Calculations with r2SCAN in the unnamed plane-wave code are used to find the share of Ti replaced by Sr at which the lattice parameter c of Ti (hcp) comes to 4.6708 Å, within 0.0030 Å. The available runs cover 0, 2.08, 3.12 and 5.56 % and nothing in between.

We start at 5.56 % and obtain 4.7220 Å. An extreme setting was tried first, and the result was too high. The settings on the far side of it do not exist, so the search turns to 2.08 %. This run gives 4.6619 Å. One result at 2.08 % lies on one side of the target and one at 5.56 % on the other, so we run at 3.12 % in between and obtain 4.6701 Å. This result falls inside the tolerance, and the search stops here. To hit 4.6708 Å exactly, interpolation between the runs suggests a setting of about 3.15 %.

The table below lists every run described above, in the order in which it was made.

| share replaced (%) | c (Å) |
|---|---|
| 5.56 | 4.7220 |
| 2.08 | 4.6619 |
| 3.12 | 4.6701 |